The task is to find the biaxial strain in the (010) plane at which PdPtSi2 (P2_1/m) has a mean nearest-neighbour distance of 2.4730 Å, to within 0.0010 Å. Calculations with optB88-vdW, performed in CP2K, provide the answer. Runs are available at 0, +1.2, +2.4 and +3.6 % and at no other settings.

We begin at 0 % and obtain 2.4508 Å. It is known that stretching a crystal usually moves its atoms apart. With the present value too low, the search therefore continues with +1.2 %, and the result is 2.4606 Å. A linear estimate from the last two runs places the target near +2.7 %. We therefore run at +2.4 %, the closest setting available, and obtain 2.4673 Å. According to a straight line through the last two points, the target lies at roughly +3.4 %. At +3.6 %, the nearest available setting, the value is 2.4726 Å. This agrees with the target of 2.4730 Å within the tolerance, which concludes the search after four runs.

For reference, the following table summarises every run in the sequence in which it was performed.

```
strain (%)	mean nearest-neighbour distance (Å)
0	2.4508
1.2	2.4606
2.4	2.4673
3.6	2.4726
```